### Finding the biaxial strain in the (001) plane that gives WSiGe (I4mm) a chosen mean nearest-neighbour distance

At which biaxial strain in the (001) plane does the mean nearest-neighbour distance of WSiGe (I4mm) reach 2.6159 Å, within 0.0005 Å? Calculations with LAK in VASP answer this. Results can be obtained at -0.75, 0, +0.75 and +1.5 % only.

A first calculation at 0 % yields 2.6256 Å. The value is above the target. With one point the direction is unknown. A second run at +1.5 % gives 2.6161 Å. This lies within the tolerance. The search ends after two runs.